At which share of Al replaced by Ga does the volume per atom of Al2SbAs (P-4m2) come to 26.797 Å³, within a tolerance of 0.005 Å³? This is established through calculations with PET-OMat-S using UPET 0.3.1. Only the settings 0, 25, 50, 75 and 100 % are accessible to calculation.

An initial calculation at 50 % yields 26.827 Å³.

The result lies above the target. Since one run alone does not show which way to go, a further calculation follows at 0 %. It yields 26.764 Å³.

According to a linear estimate from the last two runs, the target lies at about 26 %. The calculation is carried out at 25 %, the nearest available setting, and produces 26.797 Å³.

The run at 25 %, giving 26.797 Å³, satisfies the target of 26.797 Å³ after three runs.